In this exercise, the density of 13 crystals of space group P-6m2 that contain nitrogen is calculated candidate by candidate with PBE+D3(BJ) in GPAW 26.7.0, until one is found at 4.48 g/cm³ within 0.20 g/cm³.

The table below gives the mean atomic mass of every candidate, which is known beforehand.

| candidate | mean atomic mass (u) |
|---|---|
| AlPN2 | 21.49 |
| WMoN2Cl2 | 63.12 |
| TiBeN2 | 21.22 |
| B4SbN3 | 25.88 |
| CuSiN2 | 29.91 |
| B4AsN3 | 20.02 |
| TaMoI2N2 | 93.12 |
| FeB3N4 | 18.04 |
| WMoI2N2 | 93.60 |
| WMoBr2N2 | 77.94 |
| TaMoN2Cl2 | 62.64 |
| ZnSiN2 | 30.37 |
| BeSiN2 | 16.28 |

The choice is guided by a tendency seen in earlier results for crystals of space group P-6m2 that contain nitrogen: a higher mean atomic mass mostly goes with a higher density.

The first candidate is WMoN2Cl2. Its density comes out as 7.73 g/cm³. As the result is too high, we proceed to B4SbN3, whose mean atomic mass of 25.88 u is lower. The calculation gives 3.43 g/cm³. A straight line through the last two results puts the target at a mean atomic mass of about 34.97 u. Of the remaining candidates, ZnSiN2 comes nearest (30.37 u), and it gives 4.38 g/cm³. This crystal is therefore the one sought, and the search ends here.